Which of 14 crystals that contain silicon has an effective electron mass of 0.14 mₑ, within 0.03 mₑ? Calculations with PBEsol in VASP 6.6.1, one candidate at a time, can find out. As a starting point, here is the band gap of each candidate from earlier calculations.

```
candidate	structure	band gap (eV)
Hf2SiSnO8	Imm2	2.49
Li2HgSiTeSe3	Cm	0.88
Mg3ZnSi2O8	P-3m1	3.99
CuAgHgSiS4	I-4	0.39
LiSi2N3	Cmc2_1	5.00
ZnSiSbAs	I2_12_12_1	0.29
Zn2SiSnP4	I-4	1.09
LuScSi2O7	C2/c	4.47
HfSiSe4	I4_1/amd	0.67
Hf2SiN4	Imma	0.98
BaSr2Si6N2O12	P-3	4.65
Ga2CdSiAs4	I-42m	0.34
Hf2SiSnO8	P-1	2.95
KLaSiCO6	Pmn2_1	3.74
```

A useful pattern holds for crystals that contain silicon in earlier results: a larger band gap mostly comes with a larger effective electron mass.

The search starts with Zn2SiSnP4, which gives 0.39 mₑ. Too high, then. Next is CuAgHgSiS4, whose band gap of 0.39 eV is smaller, and it yields 0.11 mₑ. That matches the target of 0.14 mₑ, so this crystal is the one sought.